# Finding the share of Fe replaced by Co that gives Ti2GaFe3 (P6_3/mmc) a chosen density of states near the Fermi level

The task here is to find the share of Fe replaced by Co that brings the density of states near the Fermi level of Ti2GaFe3 (P6_3/mmc) to 1.297 states/eV per atom, with a tolerance of 0.020 states/eV per atom. The answer comes from calculations with PBE using GPAW. Calculations are available only at the following settings: 0, 16.7, 66.7, 83.3 and 100 %.

At 0 %, the first calculation gives 0.732 states/eV per atom. Since the first run already sat at one end of the range of settings and its value was too low, the remaining candidates all lie on one side of it. Of these, 16.7 % comes next, and it gives 0.811 states/eV per atom. The change was in the right direction but not large enough. So we move further, to 66.7 %, which gives 1.123 states/eV per atom. A straight line through the last two runs reaches the target at about 95 %. The nearest available setting is 100 %, which gives 1.290 states/eV per atom. With this, the target of 1.297 states/eV per atom is met within the tolerance, and the search is complete.